At which pressure does the mean nearest-neighbour distance of CsAu (CsCl type) come to 3.400 Å, within 0.010 Å? Calculations with PBEsol in VASP are used to answer this. Calculations are available only at the following settings: 0, 1.5, 3 and 4.5 GPa.

The search begins at 0 GPa, which gives 3.610 Å. As the result to date is too high, and because pressure usually brings the atoms closer together, the search moves to 1.5 GPa. This gives 3.514 Å.

On a straight line through the two latest runs, the target falls at about 3.3 GPa. At 3 GPa, the nearest setting, the value is 3.448 Å. A linear estimate from the last two runs puts the target at about 4.1 GPa. The closest setting available is 4.5 GPa, and it gives 3.396 Å. The result agrees with the target of 3.400 Å within the tolerance, so the search stops here.

For reference, the runs described above are tabulated here in the order in which they were performed.

```
pressure (GPa)  mean nearest-neighbour distance (Å)
0                                             3.610
1.5                                           3.514
3                                             3.448
4.5                                           3.396
```